The task here is to find, among 13 crystals with the rock-salt structure, a crystal whose maximum zone-centre phonon frequency without LO shift is 211 cm⁻¹ within 10 cm⁻¹. Each candidate is calculated in turn with PBEsol in VASP. As a starting point, earlier calculations supply the bulk modulus of each candidate, summarised below.

```
candidate  bulk modulus (GPa)
CaO                       116
CuCl                       75
KI                         12
VN                        345
LaS                        90
YSe                        88
InC                       142
LaO                       141
ScAs                       93
LaSe                       78
NiS                       158
CrC                       267
YSb                        65
```

The search is guided by a trend seen in earlier results for crystals with the rock-salt structure, namely that those with a higher bulk modulus mostly also have a higher maximum zone-centre phonon frequency without LO shift. The search opens with YSb, which gives 169 cm⁻¹. To raise the value, the next candidate is ScAs, with a higher bulk modulus, namely 93 GPa. Its result is 248 cm⁻¹. From a straight line through the two latest results, the target should be near a bulk modulus of 80 GPa. The nearest candidate left is LaSe, at 78 GPa, with a result of 188 cm⁻¹. The result lies below the target, and we therefore turn to a crystal with a higher bulk modulus: LaS, whose bulk modulus is 90 GPa. It gives 268 cm⁻¹. Since the value is too high, we choose YSe, which has a lower bulk modulus of 88 GPa. The calculation yields 213 cm⁻¹. With 213 cm⁻¹, YSe lies within the tolerance, and the search ends after five runs.